From a set of 15 crystals of three elements, a crystal with a band gap of 1.037 eV is sought, with a tolerance of 0.070 eV. The band gap is computed for one candidate at a time using optB86b-vdW in VASP. All calculations were performed on structures that had been relaxed beforehand with r2SCAN.

The following table lists the candidates and their known mean atomic mass.

| candidate | mean atomic mass (u) |
|---|---|
| Y3AlN4 (Pm) | 43.7 |
| SiSn3O8 (P2/m) | 42.7 |
| Cu5AuSn6 (P-3m1) | 102.2 |
| HfSiO4 (R-3m) | 45.1 |
| NaLiSe2 (P6_3/mmc) | 47.0 |
| ZnSnSb2 (I-42d) | 106.9 |
| BaCu2O2 (I4_1/amd) | 59.3 |
| TaVP2 (C2) | 73.5 |
| ZrNbN2 (Imma) | 53.0 |
| TlAgTe (P4/nmm) | 146.6 |
| TiSi3O8 (P2/m) | 21.7 |
| WSnO4 (I4_1md) | 61.1 |
| Sc3AlN4 (Pm) | 27.2 |
| Sn2SeS (P4/nmm) | 87.1 |
| LaNi2Pd3 (Cmmm) | 95.9 |

Previous calculations on crystals of three elements show a tendency for the band gap to be smaller when the mean atomic mass is higher. This tendency informs the choice of the next candidate.

1. The search begins with WSnO4. Its band gap is calculated to be 0.000 eV.
2. The value lies below the target. The search therefore moves to TiSi3O8, whose mean atomic mass of 21.7 u is lower, and obtains 1.177 eV.
3. Fitting a straight line to the last two points gives a mean atomic mass of roughly 26.4 u for the target. Among the candidates left, Sc3AlN4, with 27.2 u, is closest. Its result is 0.988 eV.

This crystal meets the criterion, and no further candidates need to be examined.